In this section I look for the biaxial strain in the (0001) plane that brings the strain normal to the plane of SiC (P6_3mc) to 0.32 %, within 0.07 %, with calculations done in UPET at the PET-OMAD-S+D3(BJ) level. Only the settings -3, -1.5, +1.5 and +3 % were available for the runs.

The first run, at +3 %, gives −0.59 %. Physics gives a clear hint here: a crystal that is stretched in a plane usually gets thinner across it. With the value too low, the next setting to try was +1.5 %, and it produced −0.29 %. A linear estimate from the last two runs puts the target near −1.6 %, so I chose the nearest available setting, −1.5 %, where the result is 0.36 %. This value is sufficiently close to the target, and so no further runs were needed.